### Search over thickness of a hydrogen-capped film with (110) faces for a target minimum direct gap of SnC (zinc blende)

The minimum direct gap of SnC (zinc blende) was to be brought to 2.16 eV, within 0.04 eV, by choice of the thickness of a hydrogen-capped film with (110) faces. The runs used LDA in GPAW. Before these calculations, the structures had been relaxed with r2SCAN. The set of settings was fixed in advance at 5.4, 7.2, 9 and 10.8 Å, so runs could be made at these values only.

The first run, at 5.4 Å, gave 2.48 eV. After the first run at an extreme setting gave a value that was too high, the search was limited to settings on one side. The result for 9 Å was 1.79 eV.

With the target between the values at 5.4 Å and 9 Å, the next run was placed at 7.2 Å. It gave 2.15 eV. That met the target of 2.16 eV within the tolerance, so the search stopped.